# Gallium-doped crystals that contain oxygen: search for a given substitution energy

The question was which of 10 gallium-doped crystals that contain oxygen has a substitution energy of 4.27 eV, within 0.20 eV. We calculated the substitution energy for one candidate at a time with MACE-MPA-0 in MACE.

Values of change in volume per atom for all candidates were available from earlier calculations:

| candidate | crystal structure | defect | change in volume (%) |
|---|---|---|---|
| CaSiO3 | P-1 | Ga-doped, cell of 30 atoms | 2.9 |
| Mg3CdO4 | P-4m2 | Ga-doped, cell of 32 atoms | 0.3 |
| CaSiSnO5 | C2/c | Ga-doped, cell of 32 atoms | 2.1 |
| MgBe3O4 | I-42m | Ga-doped, cell of 64 atoms | -0.5 |
| CdSnO3 | R32 | Ga-doped, cell of 30 atoms | -2.2 |
| TiSiO4 | Cmmm | Ga-doped, cell of 24 atoms | 0.7 |
| SiGeO4 | P2_12_12 | Ga-doped, cell of 24 atoms | 1.0 |
| In2CdO4 | spinel | Ga-doped, cell of 28 atoms | -2.2 |
| ZrHfSi2O8 | I-4m2 | Ga-doped, cell of 36 atoms | 1.8 |
| HfSi2SnO8 | I-4m2 | Ga-doped, cell of 36 atoms | 1.5 |

The choice followed earlier results for gallium-doped crystals that contain oxygen, in which a larger change in volume per atom was mostly accompanied by a higher substitution energy. We started with Ga-doped CdSnO3, which gave -1.00 eV. The value was below the target. We moved to a larger change in volume per atom and took Ga-doped HfSi2SnO8 (1.5 %), which gave 4.39 eV. The result was within the tolerance, and the search ended with this crystal.